# Finding the strain along [0001] under uniaxial stress that gives Hf2CoNiSi2 (R3m) a target mean nearest-neighbour distance

The aim is to find the strain along [0001] under uniaxial stress at which Hf2CoNiSi2 (R3m) has a mean nearest-neighbour distance of 2.4764 Å (tolerance 0.0008 Å). Calculations were run with PBEsol in Quantum ESPRESSO. The available settings are limited to -0.5, 0, +0.5 and +1 %.

Starting at 0 %, the value obtained is 2.4678 Å. The value so far is too low. Since stretching a crystal usually moves its atoms apart, the next run used +0.5 %, which gave 2.4750 Å.

Still short of the target, though heading the right way. Continuing to +1 % gives 2.4769 Å. This meets the target within the tolerance, and the search finished after three runs.